# Exercise: tuning the product of resistivity and mean free path of WSi2 (I4/mmm) through the pressure

Problem: at which pressure does the product of resistivity and mean free path of WSi2 (I4/mmm) reach 46.61 ×10⁻¹⁶ Ω m², within 0.09 ×10⁻¹⁶ Ω m²? We answer this with calculations using PBEsol in the unnamed code. The calculations are limited to the settings 0, 2, 4 and 6 GPa.

A first calculation at 6 GPa yields 45.40 ×10⁻¹⁶ Ω m². A first result below the target at the outermost setting leaves only one direction open. The search therefore turns to 2 GPa and finds 46.62 ×10⁻¹⁶ Ω m². That is close enough to 46.61 ×10⁻¹⁶ Ω m². No further run is needed. A finer estimate by interpolation puts exactly 46.61 ×10⁻¹⁶ Ω m² at about 2.03 GPa.